The task is to find, among 11 crystals that contain tungsten, one whose formation energy is −0.3669 eV/atom within 0.0200 eV/atom. Candidates are calculated one by one with MACE-MPA-0, using MACE 0.3.16. Each candidate has a mean nearest-neighbour distance known from earlier calculations. These values appear in the following table.

```
candidate  structure  mean nearest-neighbour distance (Å)
TaNbW           Amm2                                2.801
CrW2           P-3m1                                2.601
ZrCu6W          Pmm2                                2.579
NbWSi2Ge2       Amm2                                2.664
WMo3            C2/m                                2.732
HfW2N3        I4/mmm                                2.132
TaNb2W2       I4/mmm                                2.795
Mn3W3B4         Amm2                                2.100
WMo7N8          P3m1                                2.170
NbWMo           Fmm2                                2.738
HfWSiC           R3m                                2.283
```

Within crystals that contain tungsten, earlier results show the formation energy mostly rising as the mean nearest-neighbour distance does, so that a larger mean nearest-neighbour distance points to a higher formation energy. This guides the selection.

The first candidate is NbWMo, whose formation energy comes out at −0.0683 eV/atom. Since the value exceeds the target, the search moves to ZrCu6W, whose mean nearest-neighbour distance of 2.579 Å is smaller. Its result is 0.1066 eV/atom. With ZrCu6W, the result departs from the target rather than approaching it. This shows that the mean nearest-neighbour distance is not all that matters, and the search continues. Being too high, the value points to a smaller mean nearest-neighbour distance. Accordingly, HfW2N3 (2.132 Å) is calculated next, giving −0.6593 eV/atom. Drawing a straight line through the last two points, one expects the target at a mean nearest-neighbour distance of roughly 2.303 Å. The nearest remaining crystal is HfWSiC, with 2.283 Å, which yields −0.3518 eV/atom. Here the target of −0.3669 eV/atom is met, and the crystal in question has been found after four runs.